The band gap of crystals that contain sulfur and a search for a set value

Which of 9 crystals that contain sulfur has a band gap of 1.029 eV, within 0.020 eV? We calculate the band gap for one candidate at a time, using PBEsol0 in VASP. Before these calculations, the structures had been relaxed with a different method, rev-vdW-DF2.

For each candidate, the mean atomic mass is known in advance. The values are listed here.

```
candidate    structure  mean atomic mass (u)
Sn2SbAsTe4S       C2/m                 108.5
Bi2TeSeS          C2/m                 131.3
BiSb3Se2S4          Pm                  86.0
BiSb3Se5S           Pm                 100.1
Sc2Ge2S5         P-3m1                  43.9
BiSb3S6            R3m                  76.7
Bi2Sb6SeS11         Pm                  79.0
Ge2Sn2Se3S          Pm                  81.5
P2TeSeS           C2/m                  60.1
```

For crystals that contain sulfur, earlier results show that the mean atomic mass and the band gap mostly move in opposite ways. So a higher mean atomic mass points to a smaller band gap. I chose candidates with this in mind.

We start with Sc2Ge2S5. The result is 1.997 eV. That value is too high. We move to a higher mean atomic mass and take Sn2SbAsTe4S, whose mean atomic mass is 108.5 u. The result is 0.536 eV. The last two results give a linear estimate of about 86.7 u for the mean atomic mass. Among those left, BiSb3Se2S4 is nearest, at 86.0 u. It gives 1.132 eV. The value is too high, so the next crystal needs a higher mean atomic mass. We try BiSb3Se5S (100.1 u) and get 1.014 eV. This is within the tolerance. So this crystal is the one, found after four runs.